The task was to determine the pressure that brings the lattice parameter c of CaClF (P4/nmm) to 6.536 Å within 0.020 Å. I used r2SCAN+rVV10 in VASP for this. Runs are possible only at the following settings: 0, 2.5, 5 and 10 GPa.

The first run, at 5 GPa, gave 6.602 Å. It is known that pressure usually shortens the lattice parameters. As the value was too high, the next run used 10 GPa, and the result was 6.486 Å. No setting meets the requirement. The target of 6.536 Å lies between the results for 5 GPa and 10 GPa, which are neighbouring settings, but neither result is within the tolerance. The closer of the two is 10 GPa, with 6.486 Å. A straight line between the two results reaches 6.536 Å at about 7.8 GPa.